**A target density among crystals that contain titanium**

The aim is to find which of 15 crystals that contain titanium has a density of 4.0 g/cm³, within 0.1 g/cm³. The density is calculated for one candidate at a time with r2SCAN+D3(BJ) in the unnamed code. For every candidate, the mean atomic mass is known beforehand, as shown below.

```
candidate            mean atomic mass (u)
ZrTiSe4 (P2/m)                       75.8
TiZnO3 (C2/m)                        32.2
ZrHf2TiS8 (P2/m)                     62.7
TiNb (Cmmm)                          70.4
TiNbSi3Ge (C2)                       49.6
TiTeS (Cm)                           69.2
TiAlRu2 (P4/mmm)                     69.2
MgTiO3 (R3c)                         24.0
Ti3VSi4 (Pmmm)                       38.4
MgTiO3 (R-3)                         24.0
TiW2SnS8 (C2/m)                      65.9
NaTiWO4 (P3m1)                       45.5
Ti3TaSi4 (Pmmm)                      54.6
ZrHf4Ti3S16 (P-3m1)                  60.9
HfTiS4 (C2/m)                        59.1
```

The choice was guided by earlier results for crystals that contain titanium, among which those with a higher mean atomic mass mostly also have a higher density.

1. The first candidate is Ti3VSi4, and its density comes out as 4.7 g/cm³.
2. Since the value is too high, the next candidate is TiZnO3, with a lower mean atomic mass of 32.2 u. Its result is 4.8 g/cm³.
3. Contrary to the rule of thumb, the result for TiZnO3 is further from the target. This means the mean atomic mass is not all that counts, and another candidate is needed. Since the value is too high, the next candidate is MgTiO3 (R3c), with a lower mean atomic mass of 24.0 u. Its result is 4.0 g/cm³.

This crystal meets the target within the tolerance, which ended the search after three runs.